The aim here is to find the biaxial strain in its plane for which PtSn2Se5S (single layer) has a film height of 3.14 Å, within 0.01 Å, using PBEsol calculations in GPAW 26.7.0. Runs are limited to 0, +1.5, +3 and +4.5 %, and no intermediate settings are available.

Starting at 0 %, we obtain 3.22 Å. A value that is too high at the outermost setting leaves only one direction for the search. The next run therefore used +1.5 %, and the value obtained was 3.18 Å. A straight line through the last two runs reaches the target at about +3.0 %. The nearest available setting is +3 %, which gives 3.14 Å. With this, the target of 3.14 Å is met within the tolerance, and the search stops here.